Looking through crystals of space group P6_422 for a wanted band gap

Aim: among 10 crystals of space group P6_422, find one with a band gap of 2.49 eV (tolerance 0.20 eV). Each candidate is calculated in turn with r2SCAN, using VASP. Structures were relaxed beforehand with PBE. Candidates with their known mean atomic mass:

```
candidate  mean atomic mass (u)
HfO2                      70.16
CrSi2                     36.06
SiO2                      20.03
GeO2                      34.88
CdTe                     120.00
MgTe                      75.95
WSi2                      80.00
VSi2                      35.70
ZnTe                      96.49
HgTe                     164.09
```

For crystals of space group P6_422, a higher mean atomic mass has mostly gone with a smaller band gap in earlier results. This guides the choice here.

For HfO2, taken first, the calculated band gap is 4.93 eV.

That is above the target. Moved to a higher mean atomic mass with CdTe, at 120.00 u. Result: 0.51 eV.

A straight line through the last two results puts the target at a mean atomic mass of about 97.67 u. Nearest of those left is ZnTe, at 96.49 u, and it gives 0.81 eV.

Too low, so next a crystal with a lower mean atomic mass: MgTe (mean atomic mass 75.95 u), which gives 2.35 eV.

MgTe gives 2.35 eV, close enough to 2.49 eV. Stopping here, four runs in all.